## Screening crystals that contain arsenic by degree of spin polarisation near the Fermi level

Among 13 crystals that contain arsenic, we look for a degree of spin polarisation near the Fermi level of 93.6 %, with a tolerance of 3.0 %. The degree of spin polarisation near the Fermi level is calculated with r2SCAN in VASP, one crystal after another.

Each candidate's mean atomic mass is available in advance, as listed below.

\begin{tabular}{lrr}
\hline
candidate & structure & mean atomic mass (u) \\
\hline
GdAs & rock salt & 116.09 \\
SrMnAgAs2 & I-4m2 & 80.05 \\
CaCo2As2 & I4/mmm & 61.56 \\
TmAs & rock salt & 121.93 \\
VInAsN & P3m1 & 63.67 \\
BaCo2As2 & I4/mmm & 81.01 \\
Cr3NiAs4 & P-3m1 & 64.30 \\
SrMnNiAs2 & I-4m2 & 70.22 \\
Fe3As & Pm-3n & 60.61 \\
TmNiAs & half-Heusler & 100.85 \\
MnRhAs & P-62m & 77.59 \\
CrAs & NiAs type & 63.46 \\
DyAs & rock salt & 118.71 \\
\hline
\end{tabular}

For crystals that contain arsenic, earlier results suggest that the mean atomic mass and the degree of spin polarisation near the Fermi level tend to rise together. That helps in choosing which candidate to try.

We start with Cr3NiAs4, which gives 46.5 %. That falls short. A crystal with a higher mean atomic mass is next, namely TmNiAs at 100.85 u, giving 95.0 %. The search ends here, since this crystal is the one sought.